The aim is to find the biaxial strain in the (0001) plane that gives GaAl3N4 (P3m1) a static permittivity of 9.3, within 0.1. This is worked out with a series of calculations using PBEsol in VASP 6.6.1. The possible settings are -1.5, 0, +1.5 and +3 %. Runs at other values are not an option.

A first calculation at -1.5 % yields 8.8. The opening run sat at one end of the range of settings, and its value was too low. With only one direction left to explore, we move to 0 %, which produces 9.0. The value is heading toward the target but falls short, so we push on to +3 %, which gives 9.7. Drawing a straight line through the last two results puts the target near +1.3 %. We take +1.5 %, the closest setting on offer, and get 9.3. That is within the tolerance, so the search ends here after four runs.